Among 9 films with (001) faces that contain fluorine, we look for one with an ionisation energy of 5.9 eV, to within 0.1 eV. Candidates are calculated one after another with PBE in GPAW.

Previous calculations supply the mean nearest-neighbour distance for all candidates. They are collected in the following table.

```json
[
  {"candidate": "HfNF(001)", "crystal structure": "P-1", "film": "10.6 Å", "mean nearest-neighbour distance (Å)": 2.05},
  {"candidate": "Rb2K3F5(001)", "crystal structure": "–", "film": "14 Å, Rb at the surface", "mean nearest-neighbour distance (Å)": 2.71},
  {"candidate": "NaMnF4(001)", "crystal structure": "P2_1/c", "film": "5.6 Å", "mean nearest-neighbour distance (Å)": 1.92},
  {"candidate": "NaF(001)", "crystal structure": "rock salt", "film": "9.4 Å", "mean nearest-neighbour distance (Å)": 2.34},
  {"candidate": "MgF2(001)", "crystal structure": "Pa-3", "film": "7.5 Å", "mean nearest-neighbour distance (Å)": 1.96},
  {"candidate": "CuAgF4(001)", "crystal structure": "P2_1/c", "film": "5.7 Å", "mean nearest-neighbour distance (Å)": 1.90},
  {"candidate": "K3Ag2F5(001)", "crystal structure": "–", "film": "14 Å, Ag at the surface", "mean nearest-neighbour distance (Å)": 2.55},
  {"candidate": "Cs2CdF4(001)", "crystal structure": "I4/mmm", "film": "14.9 Å", "mean nearest-neighbour distance (Å)": 2.49},
  {"candidate": "KF(001)", "crystal structure": "rock salt", "film": "8.1 Å", "mean nearest-neighbour distance (Å)": 2.69}
]
```

Earlier results for films with (001) faces that contain fluorine show that those with a larger mean nearest-neighbour distance mostly have a lower ionisation energy. This guides the choice of the next candidate. For the first candidate, MgF2(001), the result is 8.1 eV. The value exceeds the target. A crystal with a larger mean nearest-neighbour distance is next, Rb2K3F5(001) with 2.71 Å, and it gives 5.4 eV. A straight line through the last two results puts the target at a mean nearest-neighbour distance of about 2.57 Å. Of the remaining candidates, K3Ag2F5(001) comes nearest, at 2.55 Å, and gives 6.1 eV. Linear estimate for the mean nearest-neighbour distance: about 2.60 Å. The nearest remaining candidate, KF(001) at 2.69 Å, gives 6.0 eV. This crystal is the one sought, and the search ends.